### Looking through crystals that contain fluorine for a given band gap

This entry records a search among 14 crystals that contain fluorine for a band gap of 4.131 eV, within 0.200 eV. I run PBE0@PBE in GPAW for one candidate at a time. The crystal structures were relaxed beforehand with PBEsol, not with the method used here. The candidates and their mean atomic masses, which are already known:

| candidate | structure | mean atomic mass (u) |
|---|---|---|
| InF3 | R-3c | 42.95 |
| CsNaF2 | R-3m | 48.47 |
| K2ZnCl2F2 | I4/mmm | 36.07 |
| KBe2BO3F2 | R32 | 17.10 |
| InTl2BiF6 | Fm-3m | 84.65 |
| CdSnF6 | R-3 | 43.14 |
| BaLiTeF | P4/nmm | 72.72 |
| K4IF3 | Pm-3m | 42.54 |
| CsNaF2 | P4/mmm | 48.47 |
| CsRbSnF6 | P3m1 | 50.12 |
| RbBiF4 | R-3m | 61.74 |
| RbKMg2F6 | P4/mmm | 28.72 |
| ZnF2 | rutile | 34.46 |
| RbSbF6 | R-3 | 40.15 |

Earlier results for crystals that contain fluorine show that those with a higher mean atomic mass mostly have a smaller band gap. I use this to guide the choice.

Starting with ZnF2, I obtain a band gap of 6.939 eV. That is too high, so I take a crystal with a higher mean atomic mass: RbBiF4, with 61.74 u. It gives 6.909 eV. The result is too high. Next is InTl2BiF6, whose mean atomic mass is higher at 84.65 u, and it gives 1.411 eV. The last two results define a straight line that reaches the target at a mean atomic mass of about 73.32 u. Of the candidates not yet calculated, BaLiTeF (72.72 u) is closest, and its result is 4.057 eV. So this is the one, found after four runs.